**Adjusting the pressure to set the minimum optical phonon frequency of YCd3 (Fm-3m)**

The aim here is to find the pressure at which YCd3 (Fm-3m) has a minimum optical phonon frequency of 96.3 cm⁻¹, to within 0.8 cm⁻¹, using PET-OMat-S in UPET 0.3.1. We can run calculations at 0, 1, 2, 3 and 4 GPa, and at no other settings.

At 0 GPa, the starting point, the result is 92.0 cm⁻¹.

Next came 2 GPa, which gave 100.6 cm⁻¹. It was chosen because the first run, made at the outermost setting, had produced a value that was too low, leaving only the settings on one side.

A straight line through the last two runs reaches the target at about 1.0 GPa. The nearest available setting is 1 GPa, which gives 96.5 cm⁻¹.

This is close enough to the target of 96.3 cm⁻¹, within the tolerance, and the search ends after three runs.